**Selecting among crystals that contain indium by effective hole mass**

We seek, among 13 crystals that contain indium, a crystal whose effective hole mass equals 1.19 mₑ to within 0.09 mₑ, calculating the effective hole mass of each candidate in turn with VASP 6.6.1 using TPSS. Earlier calculations provide the band gap for every candidate, as summarised below.

| candidate | band gap (eV) |
|---|---|
| Al2GaInSb4 (I-42m) | 0.63 |
| InAlN2 (P3m1) | 0.79 |
| InPS4 (I-4) | 2.55 |
| Al2InAsP2 (P3m1) | 1.45 |
| Sc3InO6 (Cm) | 3.55 |
| In2TeS2 (I4_1md) | 1.69 |
| ScInN2 (R-3m) | 1.92 |
| AlInAs2 (R3m) | 0.61 |
| ScInN2 (Pmc2_1) | 1.61 |
| AlIn3B2N6 (P31m) | 0.65 |
| ZrIn2PbO6 (R32) | 1.90 |
| Al2In3BN6 (P31m) | 0.68 |
| GaInN2 (Pmc2_1) | 0.33 |

Among crystals that contain indium, earlier results indicate that a larger band gap mostly goes together with a larger effective hole mass, which served as a guide in selecting the next candidate. The first calculation, for AlInAs2, returns 0.12 mₑ. Because the last value is too low, In2TeS2 is chosen next for its larger band gap of 1.69 eV, yielding 2.35 mₑ. A straight line through the last two points indicates a band gap of about 1.13 eV, and Al2InAsP2, whose band gap of 1.45 eV is the nearest among the rest, returns 0.27 mₑ. A straight line through the last two results puts the target at a band gap of about 1.56 eV. Of the remaining candidates, ScInN2 (Pmc2_1) comes nearest with 1.61 eV, and it gives 1.60 mₑ. After four runs, the search ends without a match. Both the accumulated results and the selection rule point to a band gap between 1.45 eV and 1.61 eV for the sought crystal, but no remaining candidate lies in this range, and the nearest result, 1.60 mₑ, belongs to ScInN2 (Pmc2_1).